The goal is an effective hole mass of 2.23 mₑ, within 0.08 mₑ. The candidates are 10 crystals of four elements. We compute them one by one using r2SCAN+D3(BJ) in the unnamed code. The geometries were fixed in advance. They had been relaxed with r2SCAN. Here is the band gap of each candidate. We know these from earlier calculations.

| candidate | structure | band gap (eV) |
|---|---|---|
| KScTi2O6 | Amm2 | 2.87 |
| Ga3In4AsP6 | Cm | 1.21 |
| YSc5In2N8 | R3m | 1.01 |
| Zn2Cd3Se2S3 | R3m | 1.21 |
| TiGeN2O | Cc | 2.97 |
| La3Ge2N3O4 | I-4m2 | 0.93 |
| KNa2SbS4 | I-42m | 2.50 |
| GaAuSiSe4 | I-4 | 1.50 |
| Ga2In4As3P3 | Cm | 0.63 |
| Sc2NbSbO8 | Cm | 3.79 |

Here is a rule of thumb for crystals of four elements. When the band gap is larger, the effective hole mass is mostly larger, too. Earlier results support this, and we use it to choose.

The first candidate is Ga2In4As3P3. Its effective hole mass comes out at 0.12 mₑ.

The result is too low, so the next band gap should be larger. KNa2SbS4 has 2.50 eV. It gives 1.13 mₑ.

Too low. We move to TiGeN2O, whose band gap is larger at 2.97 eV. That gives 1.93 mₑ.

The value is below the target. Next comes a crystal with a larger band gap: Sc2NbSbO8, at 3.79 eV. Its result is 6.30 mₑ.

Start with the rule that guided the search. Combined with our results, it says the band gap should lie between 2.97 eV and 3.79 eV. Then compare that with the candidates still untried. There is no overlap. The nearest we came was 1.93 mₑ, for TiGeN2O. So we stop here without finding the crystal we wanted.